Screening sheets that contain sulfur by electron affinity

Target: an electron affinity of 3.782 eV, within 0.070 eV. Candidates: 11 sheets that contain sulfur. Each is calculated in turn with HSE06@PBE, using GPAW. All calculations use structures relaxed earlier with rev-vdW-DF2. From earlier calculations, the candidates have the following band gaps:

| candidate | form | band gap (eV) |
|---|---|---|
| CdSnP2S6 | 2 layers | 2.297 |
| PtSnSe3S | 2 layers | 1.149 |
| Ge4Se3S | single layer | 1.670 |
| Pb3SO6 | single layer | 3.740 |
| PtS2 | single layer | 2.658 |
| Ge2Sb2S5 | 2 layers | 0.768 |
| GaSBr | 2 layers | 2.245 |
| Ge6Sn2Se5S3 | single layer | 1.522 |
| GePbS3 | single layer | 3.092 |
| ZrSeS | 2 layers | 1.531 |
| SnSO4 | single layer | 5.611 |

For sheets that contain sulfur, a larger band gap has mostly gone with a smaller electron affinity in earlier results, and the choice follows this.

1. The first candidate is GePbS3. Its electron affinity comes out as 3.357 eV.
2. To raise the result, the next crystal has a smaller band gap: CdSnP2S6, 2.297 eV, giving 3.682 eV.
3. The last two results give a linear estimate of about 2.052 eV for the band gap. Among the rest, GaSBr (2.245 eV) is nearest. It gives 4.744 eV.

After three runs, the search ends without a match. The results so far and the rule that guided the search put the wanted band gap between 2.245 eV and 2.297 eV, but no untried candidate falls in that range. The closest result was that of CdSnP2S6, at 3.682 eV.